**Which of the crystals that contain indium reaches a target maximum zone-centre phonon frequency without LO shift**

Using r2SCAN in the unnamed code, we calculate the maximum zone-centre phonon frequency without LO shift of 14 crystals that contain indium one after another until one reaches 609.49 cm⁻¹ within 30.00 cm⁻¹.

Earlier calculations report the volume per atom of all candidates, and the table below summarises these values.

```
candidate    structure  volume per atom (Å³)
In2O3             Ia-3                 13.10
GaInCu2O4         C2/m                 12.27
GaIn5SbP5         P3m1                 26.28
In3AsPN           P3m1                 23.00
InHg           WC type                 25.91
InAg              C2/m                 20.92
NbInO4            P2/c                 12.09
GaIn6As7           R3m                 27.69
AlIn4Sb3As2        R3m                 31.33
YAl2InO6            Cm                 11.29
AlGaIn2O6        P-6m2                 11.19
RbInTe2         I4/mcm                 37.40
InAlN2            P3m1                 12.93
Sc5InN6          P-3m1                 11.59
```

The choice follows a trend from earlier results for crystals that contain indium: those with a larger volume per atom mostly show a lower maximum zone-centre phonon frequency without LO shift.

The first candidate, NbInO4, gives 807.13 cm⁻¹. Since the result is too high, the next candidate has a larger volume per atom. For InAg (20.92 Å³), we obtain 155.46 cm⁻¹. The straight line through the last two results meets the target at a volume per atom of about 14.77 Å³, so In2O3, with 13.10 Å³, comes next. It gives 619.90 cm⁻¹. This crystal is the one sought, and the search ends.